This brief seeks the biaxial strain in the (100) plane that brings the mean nearest-neighbour distance of TaNb2VO10 (Amm2) to 1.8157 Å within 0.0005 Å, using PBEsol in VASP. The choice of setting is confined to -1, 0, +1 and +2 %.

At 0 %, the first result is 1.8127 Å. Current value: too low. As stretching a crystal usually moves its atoms apart, the search turns to +2 %, which returns 1.8185 Å. A straight line through the last two runs reaches the target at about +1.0 %. The nearest available setting is +1 %, which gives 1.8158 Å. The result is close enough to the target, and no further runs are needed.

For reference, the runs are tabulated here in the sequence in which they were made.

| strain (%) | mean nearest-neighbour distance (Å) |
|---|---|
| 0 | 1.8127 |
| 2 | 1.8185 |
| 1 | 1.8158 |